At which pressure does the lattice parameter a of InCu3PdBi (P-6m2) reach 4.588 Å, within 0.005 Å? This is answered by calculations with PBE in VASP 6.6.1. Within this protocol, a run can be made at each of 0, 2, 4 and 8 GPa, and at no setting outside this list.

We begin at 0 GPa, which yields 4.640 Å. So far the result is too high. It is known that pressure usually shortens the lattice parameters. The search therefore continues with 2 GPa, and the calculation returns 4.612 Å.

A linear estimate from the last two points puts the target near 3.7 GPa, so the run is made at 4 GPa, the closest setting available, and gives 4.586 Å. That is within the tolerance, and no further run is needed.

Each run mentioned above appears once in the table below, in the order of execution.

| pressure (GPa) | a (Å) |
|---|---|
| 0 | 4.640 |
| 2 | 4.612 |
| 4 | 4.586 |